Using VASP with PBE, we screen 10 crystals of space group P2_1/c one by one for an effective hole mass of 0.52 mₑ within 0.06 mₑ.

The band gap of each candidate is known from earlier calculations, as listed below.

| candidate | band gap (eV) |
|---|---|
| MgBeSe4 | 1.311 |
| Na2ZnS2 | 2.299 |
| LaAgTeS | 0.707 |
| SnPTe3 | 0.485 |
| GePSe3 | 1.395 |
| SiPSe3 | 1.325 |
| SnPSe3 | 1.286 |
| HfSnO4 | 2.411 |
| HfSiO4 | 3.102 |
| BaMgTe4 | 1.017 |

The choice is guided by earlier results for crystals of space group P2_1/c: those with a larger band gap mostly have a larger effective hole mass. The first candidate, HfSnO4, gives 1.79 mₑ. Since the value lies above the target, we turn to LaAgTeS, whose band gap is smaller at 0.707 eV. It gives 0.33 mₑ. The linear estimate is a band gap of about 0.929 eV. BaMgTe4, whose band gap is 1.017 eV, comes nearest and gives 0.43 mₑ. Linear estimation suggests a band gap of about 1.296 eV. Among those left, SnPSe3 (1.286 eV) is closest, with a result of 0.84 mₑ. The search ends without a match. The results so far and the guiding rule place the wanted band gap between 1.017 eV and 1.286 eV, but no untried candidate falls in this interval. The closest result is that of BaMgTe4, at 0.43 mₑ.